**Mean nearest-neighbour distance of MgTe (zinc blende) as a function of shear strain between [001] and [110]**

PET-OMat-S calculations with UPET 0.3.1 locate the shear strain between [001] and [110] giving MgTe (zinc blende) a mean nearest-neighbour distance of 2.8141 Å (tolerance 0.0010 Å). The accessible settings are restricted to 0, +2.25, +4.5 and +6.75 %.

At 0 %, the result is 2.8202 Å. The first run, at an extreme setting, gave a value too high, so only settings on one side remain. +4.5 % is next and gives 2.8076 Å. The last two results, joined by a straight line, meet the target near +2.2 %. At +2.25 %, the closest available setting, the value is 2.8142 Å. The result lies within tolerance, so the search stops after three runs.